## Finding the strain along [001] under uniaxial stress that gives Ti3Sn (Cu3Au type) the wanted transverse strain

We look for the strain along [001] under uniaxial stress that gives Ti3Sn (Cu3Au type) a transverse strain of -0.385 %, within 0.070 %, using PBEsol calculations in GPAW. The settings that can be run are -1.5, -0.75, +0.75 and +1.5 %, and nothing in between.

The first run, at +1.5 %, gives -0.704 %.

So far the result is too low, and it is known that a crystal that is stretched in one direction usually shrinks across it. The search therefore continues with +0.75 % and obtains -0.355 %. Since this is within the tolerance, no further runs are needed. In total the search took two runs.